At which biaxial strain in its plane does MoSe2 (single layer) reach an electron affinity of 3.94 eV, within 0.02 eV? I worked this out with PBEsol calculations in GPAW. For the setting itself, the options are limited to 0, +1, +2 and +3 %.

I started at 0 %, which gave 3.79 eV. Because the starting run was at the edge of the settings and fell short, the candidates narrowed to one side. Running +2 % gave 4.09 eV.

From a linear estimate through the last two runs, the target should be at about +1.0 %. At +1 %, the nearest available setting, the result was 3.94 eV. This lands close enough to the target of 3.94 eV, and the search ended after three runs.